### Solution: the biaxial strain in the (001) plane needed for a given volume per atom of BaTiO3 (Amm2)

Problem: find the biaxial strain in the (001) plane for which the volume per atom of BaTiO3 (Amm2) is 12.581 Å³, within 0.030 Å³. Method: calculations with PET-OMAD-S, carried out in UPET 0.3.1. Only the settings -3, -2, -1 and 0 % are available for the runs, so the answer has to be one of these.

The search begins with a run at 0 %, which gives 12.775 Å³. The value so far is too high. Since stretching a crystal usually gives it more volume, the next setting to try is −1 %, which gives 12.588 Å³. This meets the target of 12.581 Å³ within the tolerance, and the search ends.